Finding the share of Ni replaced by Pt that gives Al3Ni2Ru (Cmmm) a chosen mean nearest-neighbour distance

The goal here is to find the share of Ni replaced by Pt at which Al3Ni2Ru (Cmmm) has a mean nearest-neighbour distance of 2.5887 Å, within 0.0060 Å. We answer this with PET-OMat-S, using UPET. You may choose only among 0, 25, 50, 75 and 100 %, since no other settings can be run.

The first run, at 25 %, gives 2.5339 Å. The value is below the target. With only one run, the direction is not yet known, so we try 50 % next, which gives 2.5690 Å. If we draw a straight line through the last two results, it meets the target at roughly 64 %. We use the closest setting, 75 %, and obtain 2.5864 Å. With this result close enough to 2.5887 Å, the search ends after three runs.

The following table shows each of the runs described above, in chronological order.

```
share replaced (%)  mean nearest-neighbour distance (Å)
25                                               2.5339
50                                               2.5690
75                                               2.5864
```